In this example we had 10 crystals that contain cadmium and wanted to find one with an effective electron mass of 0.07 mₑ, within 0.01 mₑ. We calculated the effective electron mass with r2SCAN in GPAW, one candidate at a time. As a first step, done beforehand, the crystal structures had been relaxed with PBEsol. The following table shows the band gap for each candidate, taken from earlier calculations.

| candidate | structure | band gap (eV) |
|---|---|---|
| Cd4SeS3 | Pm | 1.41 |
| CdTe | wurtzite | 1.30 |
| CdS | P6_3mc | 1.60 |
| ZnAl4CdO8 | F-43m | 3.88 |
| Ga2CdS4 | I-4 | 2.82 |
| Ga2CdS4 | spinel | 1.94 |
| MgCd3Se2S2 | P3m1 | 1.53 |
| CdS | wurtzite | 1.65 |
| Cd2GeSnP4 | Aem2 | 0.45 |
| Mg3Zn2CdTe6 | P3m1 | 1.69 |

Our choice was guided by earlier results for crystals that contain cadmium. In those, a larger band gap had mostly come with a larger effective electron mass.

We started with CdS (wurtzite). Its effective electron mass was 0.16 mₑ. The result was above the target. We therefore picked CdTe, with a smaller band gap of 1.30 eV, and got 0.10 mₑ. Too high. We moved to a crystal with a smaller band gap and chose Cd2GeSnP4, at 0.45 eV. Its result was 0.08 mₑ. This crystal met the target of 0.07 mₑ within the tolerance, so we stopped.